The question was at which biaxial strain in the (11-20) plane the volume per atom of Ga2In3As5 (R3m) would reach 25.227 Å³, within 0.040 Å³, and we answered it with LDA calculations in CP2K 2026.2. Only the settings -0.8, 0, +0.8 and +1.6 % are admissible for the calculations.

At 0 %, the starting point, the calculation gave 25.470 Å³.
At this point the value was too high. We knew that stretching a crystal usually gives it more volume, so we moved to -0.8 %, which gave 25.209 Å³.
So we had hit the target within the tolerance and stopped.
For exactly 25.227 Å³, interpolating between the runs gave a setting of about -0.745 %.